Tuning the minimum optical phonon frequency of SnSe (single layer) by biaxial strain in its plane

This search looks for the biaxial strain in its plane that brings the minimum optical phonon frequency of SnSe (single layer) to 45.32 cm⁻¹. A deviation of up to 0.90 cm⁻¹ is accepted. All runs use LDA in CP2K 2026.2. Calculations could be carried out at 0, +1.2, +2.4 and +4.8 % and at no other settings.

At 0 %, the calculation yields 30.64 cm⁻¹.

Since the first setting lies at one end of the range, a result that is too low leaves only one side open. The search moves to +2.4 %. This run gives 45.37 cm⁻¹.

This value meets the target of 45.32 cm⁻¹ within the tolerance. The search is complete.

An interpolation between the runs places an exact value of 45.32 cm⁻¹ near +2.39 %.